Using MACE-MPA-0 in MACE 0.3.16, we look for the share of Al replaced by Zn that brings the lattice parameter c of Al7Cd (P2/m) to 9.5895 Å, within 0.0020 Å. We're limited here, because the only settings available for a run are 0, 2.38, 3.57 and 7.14 %.

First we try 2.38 %. That gives 9.6118 Å.

That's above the target. Since one run can't tell us the direction, we add a run at 0 %, which gives 9.6254 Å.

The linear estimate from the last two runs is about 6.3 %. We take 7.14 %, as close as we can get, which gives 9.5900 Å.

That does it: at 7.14 % we get 9.5900 Å, which meets the target of 9.5895 Å, after three runs.

Putting it all in one place, the table shows the runs from above in the same order as they were carried out.

| share replaced (%) | c (Å) |
|---|---|
| 2.38 | 9.6118 |
| 0 | 9.6254 |
| 7.14 | 9.5900 |